### Selection by maximum zone-centre phonon frequency without LO shift within crystals that contain zinc

This section reports on a search among 10 crystals that contain zinc for one with a maximum zone-centre phonon frequency without LO shift of 542 cm⁻¹, with a tolerance of 10 cm⁻¹. Each candidate is calculated in turn with WC in SIESTA 5.4.2. The table below records the volume per atom of the candidates, taken from earlier calculations.

| candidate | structure | volume per atom (Å³) |
|---|---|---|
| Zn3Au | P-6m2 | 14.791 |
| ZnO | wurtzite | 11.892 |
| Zn2Sn | antifluorite | 21.172 |
| ZnSe | wurtzite | 22.991 |
| ZnAlSbSe | R3m | 26.554 |
| Zn3PbTe4 | P-43m | 32.048 |
| ZnPbS2 | R-3m | 20.524 |
| Zn3HgSeS3 | P3m1 | 21.873 |
| Zn3CdO4 | Amm2 | 13.229 |
| Zn2CdP2 | P-42m | 19.292 |

Among crystals that contain zinc, earlier results indicate that a larger volume per atom mostly goes with a lower maximum zone-centre phonon frequency without LO shift. The selection of candidates is guided accordingly.

1. The search started from ZnAlSbSe, for which the calculated maximum zone-centre phonon frequency without LO shift is 345 cm⁻¹.
2. As the value is too low, the search moved to a smaller volume per atom, taking Zn2CdP2 (19.292 Å³). The outcome was 346 cm⁻¹.
3. Since the value falls short of the target, the next candidate was chosen with a smaller volume per atom. This is ZnO, at 11.892 Å³, and the result was 547 cm⁻¹.

The result matches the target of 542 cm⁻¹, so this is the crystal that was looked for.